For LiAgF2 (R-3m), the strain along [1-100] under uniaxial stress is varied until the mean nearest-neighbour distance comes to 2.0545 Å within 0.0010 Å. Method: MACE-MPA-0, program: MACE. No settings other than -3, -2, -1 and 0 % can be run.

At 0 %, 2.0652 Å is obtained.
The value so far is too high. Since stretching a crystal usually moves its atoms apart, the next setting was taken on the side this indicates: −2 %, which gave 2.0459 Å.
The last two runs, joined by a straight line, put the target near −1.1 %. At −1 %, the nearest available setting, 2.0551 Å is obtained.
The value is within the tolerance, and the search was stopped here, after three runs.